In-plane stress of HfTi3Si4 (Pm) as a function of biaxial strain in the (001) plane

At which biaxial strain in the (001) plane does the in-plane stress of HfTi3Si4 (Pm) reach −6.6 GPa, within 0.6 GPa? We answer this with r2SCAN calculations in VASP 6.6.1. Calculations are available only at -2, -1, +1 and +2 %.

The first run, at −1 %, gives −3.1 GPa. The current value is too high, and more stretching needs more tensile stress. The search therefore moves to −2 %, with −6.3 GPa. This meets the target of −6.6 GPa within tolerance, ending the search after two runs.